At which pressure does Ru (hcp) have a volume per atom of 13.11 Å³, within 0.02 Å³? This is determined with PBEsol calculations in GPAW 26.7.0. Permitted settings for the runs are 0, 2.5, 5 and 10 GPa. Intermediate values are not available.

The first run, at 0 GPa, gives 13.29 Å³.

Pressure lowers the volume per atom. As the value is too high, 5 GPa is the next setting to try. It gives 13.11 Å³.

This is close enough to 13.11 Å³. The search is complete.